This entry determines the share of Sb replaced by As at which the lattice parameter a of Al4BiSb3 (P-4m2) reaches 4.21 Å, within 0.01 Å, using PBE calculations in VASP. The data cover the settings 0, 33.3, 50, 83.3 and 100 % and no others.

The first run, at 100 %, gives 4.17 Å. Too low a value at the very first setting, which lies at one end of the range, leaves settings on one side only. Of these, 50 % is tried next and gives 4.30 Å. Drawing a straight line through the two latest results puts the target near 85 %. At 83.3 %, the nearest setting, the result is 4.21 Å. That result meets the target of 4.21 Å within the tolerance, so no further runs are needed.